## Which of the films that contain cadmium has the wanted surface energy

The aim is to identify, among 14 films that contain cadmium, a crystal with a surface energy of 0.817 J/m² within 0.020 J/m², calculating the surface energy of one candidate after another with SevenNet-0 in SevenNet.

The table below lists the mean nearest-neighbour distance for each candidate, taken from earlier calculations.

\begin{tabular}{lrrr}
\hline
candidate & crystal structure & film & mean nearest-neighbour distance (Å) \\
\hline
NaLaCd4P4(100) & P2/m & 21.0 Å & 2.6771 \\
Mg4CdO5(010) & Immm & 4.4 Å & 2.1530 \\
CdO(110) & zinc blende & 5.4 Å & 2.1432 \\
Cd2As2O7(110) & C2/m & 10.9 Å & 1.8153 \\
Tl2CdSnTe4(100) & I-42m & 8.7 Å & 3.0001 \\
ZnCd2HgO4(11-20) & P3m1 & 5.2 Å & 2.0477 \\
Cd2TeSe(11-20) & P3m1 & 4.5 Å & 2.6503 \\
ZnCdTe2(11-20) & P3m1 & 6.6 Å & 2.6809 \\
Zn2Cd2SeS3(11-20) & R3m & 6.0 Å & 2.3960 \\
Cd5Te4Se(010) & R3m & 9.3 Å & 2.7595 \\
ZnCd4Te4Se(11-20) & R3m & 8.9 Å & 2.7096 \\
Zn2CdO3(010) & Imm2 & 10.2 Å & 1.9895 \\
Na2CdFeAs2(001) & P-4m2 & 21.6 Å & 2.8108 \\
CdPbTeSe(11-20) & R3m & 4.4 Å & 2.7448 \\
\hline
\end{tabular}

Earlier results for films that contain cadmium show that those with a larger mean nearest-neighbour distance mostly have a lower surface energy, and this guides the choice of candidates. The crystal Cd2TeSe(11-20) comes first, and its surface energy turns out to be 0.135 J/m². As the result is too low, the search moves to a smaller mean nearest-neighbour distance and takes Zn2CdO3(010) (1.9895 Å), which comes out at 0.804 J/m². This meets the target of 0.817 J/m² within the tolerance, so this crystal is the match, after two runs.